Goal: find the thickness of a film with (110) faces at which Si2N2O (Cmc2_1) has a minimum direct gap of 3.820 eV (±0.020 eV). All runs used LDA in VASP 6.6.1. Runs are only available at 4.7, 9.3, 14 and 18.7 Å.

The first run, at 18.7 Å, gives 3.885 eV.
The value from the first run, at the edge of the available settings, is too high. That leaves one direction only, and 9.3 Å gives 3.812 eV.
That meets the target of 3.820 eV within the tolerance, so no further runs are needed.